One candidate at a time, the maximum zone-centre phonon frequency without LO shift of 8 crystals of space group C222 is calculated with PBEsol in VASP until one lies within 20.0 cm⁻¹ of 830.6 cm⁻¹.

Each candidate's mean nearest-neighbour distance, known from earlier calculations, appears in the following table.

| candidate | mean nearest-neighbour distance (Å) |
|---|---|
| AuPdSn8 | 2.796 |
| WMo2Si6 | 2.552 |
| Al2SbAs | 2.520 |
| Ti2TaGe6 | 2.646 |
| ZrHfTi2S8 | 2.423 |
| HfTi3O8 | 1.937 |
| Ti2VGe6 | 2.614 |
| HfSn3O8 | 2.055 |

The choice draws on earlier results for crystals of space group C222: those with a larger mean nearest-neighbour distance mostly show a lower maximum zone-centre phonon frequency without LO shift.

For Ti2TaGe6, the first candidate, the maximum zone-centre phonon frequency without LO shift comes out as 287.2 cm⁻¹. With the result too low, HfSn3O8 is chosen for its smaller mean nearest-neighbour distance of 2.055 Å. It yields 762.3 cm⁻¹. From a linear estimate through the last two results, the target lies near a mean nearest-neighbour distance of 1.970 Å. The closest remaining candidate is HfTi3O8, at 1.937 Å, which gives 833.1 cm⁻¹. That value lies close enough to 830.6 cm⁻¹, and this crystal ends the search after three runs.